Among 10 crystals that contain germanium, which one has a band gap of 3.8 eV to within 0.2 eV? I find out by calculating candidates one by one with SCAN, in GPAW. The structures used here had been relaxed beforehand with r2SCAN, not with the method of the calculations themselves. I list the candidates with their mean atomic mass, which is known in advance.

| candidate | mean atomic mass (u) |
|---|---|
| Ni3PdSi3Ge (Pm) | 54.9 |
| ZrW3Si4Ge (Cm) | 92.0 |
| Ru3SiGe4 (P3m1) | 77.7 |
| SiGe3 (P-4m2) | 61.5 |
| SiGe3 (P3m1) | 61.5 |
| SiGe (P3m1) | 50.4 |
| V2GeC (P6_3/mmc) | 46.6 |
| Si5Ge6Pb (P3m1) | 65.3 |
| SiGeN2O (Cc) | 28.9 |
| Si3Ge3N8 (Pm) | 29.6 |

For crystals that contain germanium, earlier results show that a smaller band gap mostly comes with a higher mean atomic mass. This guides my choice among the candidates. SiGeN2O comes first and gives 4.5 eV. Too high. I therefore pick V2GeC, whose mean atomic mass is higher at 46.6 u, and obtain 0.0 eV. From the last two results, a straight line points to a mean atomic mass of about 31.7 u. I take Si3Ge3N8, whose mean atomic mass of 29.6 u is the closest remaining, and get 3.9 eV. This is the crystal I was looking for.